Here we search for the biaxial strain in the (0001) plane that gives Li4NCl (R-3m) a volume per atom of 12.622 Å³, with a tolerance of 0.030 Å³, by running PBE calculations in CP2K. Runs are available at -3, -2, -1 and 0 % and at no other settings.

The first run, at -2 %, gives 12.420 Å³. It helps to recall that stretching a crystal usually gives it more volume. With the value too low, this points us toward 0 %, which gives 12.840 Å³.

Drawing a straight line through the last two results, we expect the target near -1.0 %. We run at -1 %, the closest setting we can use, and get 12.630 Å³. This lies within the tolerance, so we are done.

It helps to collect all the runs in one place, so the table below gives them in the order they were made.

```
strain (%)  volume per atom (Å³)
-2                        12.420
0                         12.840
-1                        12.630
```